Here's a search through 9 crystals of three elements for an effective electron mass of 0.10 mₑ (tolerance 0.02 mₑ). Each effective electron mass is a PBE calculation in SIESTA 5.4.2, done one candidate at a time. For the geometries, I used structures that had already been relaxed with PBEsol, a different method.

Here is the band gap for each candidate, taken from earlier calculations:

| candidate | structure | band gap (eV) |
|---|---|---|
| Si5PbN8 | Pm | 1.8 |
| AlHO2 | Pa-3 | 5.5 |
| NbBiO4 | Cmmm | 1.4 |
| Si2SnO6 | C2 | 3.4 |
| Zn3CdO4 | Cm | 0.5 |
| HfSn3O8 | R-3m | 1.1 |
| Si2P2S | Cmc2_1 | 1.3 |
| Sc3BiN4 | C2/m | 0.6 |
| Si5CN8 | I-4 | 2.2 |

Looking at earlier results for crystals of three elements, those with a larger band gap tend to have a larger effective electron mass. I used that to pick candidates.

The first calculation is for NbBiO4. It gives 0.52 mₑ. Too high. Moving to a smaller band gap, the next candidate is Zn3CdO4 (0.5 eV), which gives 0.11 mₑ. It's within the tolerance, so this is the one. Total: two runs.